This section shows how the pressure needed for a volume per atom of 22.0 Å³ in GeSnSeS (R3m) can be found by calculation. We accept a deviation of 0.2 Å³ and use vdW-DF-cx in SIESTA. It should be kept in mind that runs are possible at 0, 2, 4 and 8 GPa and at no other settings.

The first run, at 2 GPa, gives 23.1 Å³.

Our result is too high, and we use what is known to decide the next step. As pressure lowers the volume per atom, the appropriate setting is 4 GPa. With it we obtain 22.4 Å³.

We moved the right way, but not far enough. The next run is therefore at 8 GPa, further on, and gives 21.3 Å³.

At this stage we have tried the neighbouring settings 4 GPa and 8 GPa. The target of 22.0 Å³ lies between their results, but neither falls within the tolerance, so the search stops here. The nearest result belongs to 4 GPa and equals 22.4 Å³. A linear estimate places the target at roughly 5.5 GPa.

All of the calculations described above are gathered below, listed in the order in which they were made.

| pressure (GPa) | volume per atom (Å³) |
|---|---|
| 2 | 23.1 |
| 4 | 22.4 |
| 8 | 21.3 |